A search was made for the pressure that brought the density of TiAlBi2O6 (P4/mmm) to 8.605 g/cm³, within 0.010 g/cm³, using calculations with PBEsol in SIESTA 5.4.2. No settings other than 0, 1.5, 3 and 6 GPa could be used for the runs.

At 0 GPa, the initial calculation yielded 8.499 g/cm³. The current value was too low, and because pressure raises the density, the search turned to the side this implied. At 1.5 GPa the result was 8.564 g/cm³. A straight line through the last two results reached the target at about 2.4 GPa. The nearest available setting was 3 GPa, which gave 8.628 g/cm³. The search ended without a setting inside the tolerance. Results at the adjacent settings 1.5 GPa and 3 GPa bracketed the target of 8.605 g/cm³, with 3 GPa the closer at 8.628 g/cm³. Interpolating linearly, the target would have been reached at roughly 2.5 GPa.

Every run mentioned above appears in the following table, arranged in the order of execution.

| pressure (GPa) | density (g/cm³) |
|---|---|
| 0 | 8.499 |
| 1.5 | 8.564 |
| 3 | 8.628 |